Question: which of 11 crystals of space group I4/mmm has a density of 5.39 g/cm³, within 0.50 g/cm³? The density is calculated with PBE in GPAW, one candidate at a time. The table gives the mean atomic mass, known for all candidates.

```
candidate      mean atomic mass (u)
Hg3W                         196.40
Li2Zn                         26.42
TaW6                         183.43
Sr4ZrHfTi2O12                 45.40
LaCu2Si2                      64.43
BaMo2As2                      95.81
Be12Fe                        12.61
ScCu3                         58.90
ScCo2Si2                      43.80
K2HgO2                        62.16
Si2As2O                       44.40
```

Earlier data on crystals of space group I4/mmm help here. Those with a higher mean atomic mass tend to have a higher density. So the mean atomic mass points to the next candidate. Start with Si2As2O. Result: 3.32 g/cm³. Too low. Next comes a crystal with a higher mean atomic mass, LaCu2Si2 (64.43 u). Result: 6.18 g/cm³. Linear estimate from the last two results: a mean atomic mass of about 58.90 u. The nearest remaining candidate is ScCu3 (58.90 u). Result: 6.78 g/cm³. ScCu3 breaks the rule of thumb. Its result lies further from the target. Other factors besides the mean atomic mass matter. The search continues. Since the result is too high, the next candidate has a lower mean atomic mass. This is Sr4ZrHfTi2O12, with 45.40 u. Its result: 5.66 g/cm³. This is the crystal that was sought.